We look among 10 crystals that contain titanium for one whose transverse speed of sound is 2.62 km/s, to within 0.07 km/s. Each candidate is calculated separately with SevenNet-l3i5+D3(BJ) in SevenNet. Earlier calculations give the volume per atom for each candidate, as follows.

```
candidate,volume per atom (Å³)
BaSrHfTiO6 (Pmm2),13.483
HfTiSe4 (Pc),21.018
TiSnPb2O6 (P4mm),13.396
Ti2SiGeO8 (I-4m2),10.233
SrTi2PbO6 (Amm2),12.361
Mg2TiGeO6 (Cc),12.198
ZrHfTiSnO8 (C222),13.557
TiGe2O6 (C2),15.147
MgHfTiO5 (C2/m),12.352
Mg3Ti2ZnSi2O12 (P1),10.955
```

Among crystals that contain titanium, a larger volume per atom has mostly gone with a lower transverse speed of sound in earlier results, so the search uses that.

BaSrHfTiO6 first. Its transverse speed of sound is 3.61 km/s. Since that is too high, we pick a crystal with a larger volume per atom, namely TiGe2O6 at 15.147 Å³. It gives 2.12 km/s. The last two results, on a straight line, point to a volume per atom of about 14.589 Å³. ZrHfTiSnO8 is closest with 13.557 Å³ and gives 2.67 km/s. That settles it. This crystal is the one looked for.